**Screening crystals that contain cadmium for a target band gap**

This search covers 9 crystals that contain cadmium. The target is a band gap of 1.286 eV, within 0.090 eV. rSCAN calculations in VASP 6.6.1 are run for one candidate at a time. The geometries used here come from an earlier relaxation with PBEsol. For every candidate, the mean atomic mass is known in advance. It is listed below.

```
candidate           mean atomic mass (u)
CdHgS2 (R3m)                        94.3
CdPbSb4O12 (P-31m)                  55.5
ZnCd2Pt (P4/mmm)                   121.3
MgZn2CdS4 (Pm)                      49.5
LiIn2Cd (F-43m)                     87.2
MgCd2HgTe4 (Pm)                    120.0
SrGa2CdPd (P4/nmm)                  89.2
MgZn2CdTe4 (Pm)                     97.2
Zn2Cd4Se3S3 (Pm)                    76.1
```

Earlier results indicate a rule for crystals that contain cadmium. Those with a higher mean atomic mass mostly show a smaller band gap. The search relies on this rule.

We start with LiIn2Cd. The calculation gives 0.000 eV. The value is below the target. The next candidate needs a lower mean atomic mass. CdPbSb4O12 has 55.5 u and gives 2.276 eV. From a linear estimate through the last two points, the target lies at a mean atomic mass of about 69.3 u. Zn2Cd4Se3S3, at 76.1 u, comes closest and returns 1.345 eV. This is the crystal that was looked for. No further candidates need to be checked.